An ionisation energy of 5.252 eV, within 0.040 eV, is sought among 10 films that contain magnesium. Candidates are calculated one after another with WC in GPAW 26.7.0. Before the calculations, all structures were relaxed with PBEsol. Earlier calculations provide the band gap of all candidates. They are collected in the table below.

| candidate | crystal structure | film | band gap (eV) |
|---|---|---|---|
| MgCdSe2(11-20) | R3m | 4.3 Å | 2.4 |
| MgZnO2(11-20) | P3m1 | 9.8 Å | 2.1 |
| Mg2PbSe3(001) | – | 9 Å, Mg at the surface | 0.3 |
| Mg3HgTe2S2(11-20) | P3m1 | 4.3 Å | 2.8 |
| MgCdSeS(11-20) | P3m1 | 16.7 Å | 2.0 |
| MgS(001) | rock salt | 7.8 Å | 2.8 |
| MgZnTe2(11-20) | P3m1 | 4.4 Å | 3.0 |
| MgZnSe2(11-20) | R3m | 10.2 Å | 2.1 |
| Mg3Te2S(11-20) | P-3m1 | 8.0 Å | 1.1 |
| MgCd2HgSe4(010) | Cm | 10.7 Å | 1.3 |

Among films that contain magnesium, a larger band gap mostly goes with a higher ionisation energy, according to earlier results. The search made use of this.

1. The first calculation, for MgZnO2(11-20), gives 5.763 eV.
2. This exceeds the target. Mg3Te2S(11-20) is chosen next, since its band gap of 1.1 eV is smaller. The result is 4.998 eV.
3. From the last two results, a linear estimate gives a band gap of about 1.4 eV. The next candidate is MgCd2HgSe4(010), with 1.3 eV. It gives 5.710 eV.

Of the values computed in three runs, the one for Mg3Te2S(11-20) (4.998 eV) came closest. By those results and the search rule, the wanted crystal should have a band gap between 1.1 eV and 1.3 eV. No untried candidate falls there, so the search ends without a result.